Which of 11 crystals of space group Cmmm has a mean nearest-neighbour distance of 2.80 Å within 0.03 Å? Candidates are calculated one at a time with PET-OMAD-S in UPET. The candidates and their known mean atomic mass values are as follows.

```
candidate   mean atomic mass (u)
ZrSnO4                        46
Zr3TaC4                       63
RuGeO4                        40
Ba3ZrTi2O9                    50
Zr3Cu2Rh                      84
AlMo                          61
NbAl6W                        55
Sc5InN6                       35
RhIrO4                        60
MgZnO2                        30
Ti3NbCo12                     59
```

Earlier results for crystals of space group Cmmm show that a higher mean atomic mass mostly goes with a larger mean nearest-neighbour distance. This guides the choice among crystals of space group Cmmm.

1. Starting with AlMo, the calculated mean nearest-neighbour distance is 2.68 Å.
2. Since the value falls short of the target, Zr3TaC4 is chosen next for its higher mean atomic mass of 63 u. Result: 2.28 Å.
3. Against the rule of thumb, Zr3TaC4 moved the result away from the target. The mean atomic mass does not determine the outcome alone. The search goes on. To raise the value, a crystal with a higher mean atomic mass is taken: Zr3Cu2Rh, at 84 u. Its result is 2.80 Å.

This crystal is the one sought. The search is complete.